## Finding the strain along [100] under uniaxial stress that gives SiGe2Sn (P-4m2) the wanted volume per atom

So here's the problem: for SiGe2Sn (P-4m2), what strain along [100] under uniaxial stress gives a volume per atom of 23.828 Å³, to within 0.020 Å³? We'll work it out with LDA calculations in GPAW. The set of possible runs is limited to -3, -2, -1 and 0 %.

At 0 %, the first calculation comes out at 24.026 Å³.

The current value is too high. It is known that stretching a crystal usually gives it more volume. Following that, the next setting is -1 %, with a result of 23.892 Å³.

We're closer but still short of the target, so we go on to -2 %. That gives 23.781 Å³.

The search stops with no setting found. The two neighbours -2 % and -1 % bracket the target, 23.828 Å³, but both results are outside the tolerance. We report -2 % as the closest, at 23.781 Å³, and note that a straight line between the two results reaches the target at about -1.6 %.